At which biaxial strain in the (11-20) plane does the volume per atom of GaN (wurtzite) reach 11.513 Å³, within 0.050 Å³? We answer this with SCAN calculations in VASP 6.6.1. The choice of setting is limited to -1.5, 0, +1.5 and +3 %.

At 0 %, the first run gives 11.398 Å³. So far the value is too low. We know that stretching a crystal usually gives it more volume. The search therefore moves to +3 % and obtains 11.898 Å³. The target is bracketed by 0 % and +3 %. A run at +1.5 %, in between, gives 11.634 Å³. 0 % and +1.5 % are neighbours, and the target of 11.513 Å³ falls between their results. Neither is within the tolerance. No setting meets the target. The nearest result is 11.398 Å³, from 0 %. Linear interpolation puts the target at about +0.7 %.